We look for the pressure that gives Ti3GeC2 (P6_3/mmc) a lattice parameter a of 3.0816 Å, within 0.0010 Å. Each run is an r2SCAN calculation in the unnamed code. Runs were possible at a fixed set of settings only. These were 0, 1.5, 3 and 4.5 GPa.

The first run is at 0 GPa. It gives 3.0894 Å. The current value is too high. Here the physics helps, since pressure usually shortens the lattice parameters. The next setting is therefore 3 GPa. It gives 3.0739 Å.

A straight line through the last two runs hits the target at about 1.5 GPa. The nearest available setting is 1.5 GPa. It gives 3.0816 Å. That is within the tolerance, and the search ends.

All of these runs are collected in the table below. They appear in the order they were made.

```
pressure (GPa)   a (Å)
0               3.0894
3               3.0739
1.5             3.0816
```